The task is to find the share of Sc replaced by Al giving Sc3InN4 (C2/m) a lattice parameter c of 5.27 Å, to within 0.02 Å. Runs are done with PBE in VASP 6.6.1. The available settings are limited to 0, 33.3, 66.7 and 100 %.

At 66.7 %, the first run gives 5.43 Å. Too high. One point gives no direction, so the second run is at 33.3 %, giving 5.46 Å. The last step moved away from the target. At 100 %, on the other side, the result is 5.27 Å. This is close enough to the target, and the search ends after three runs.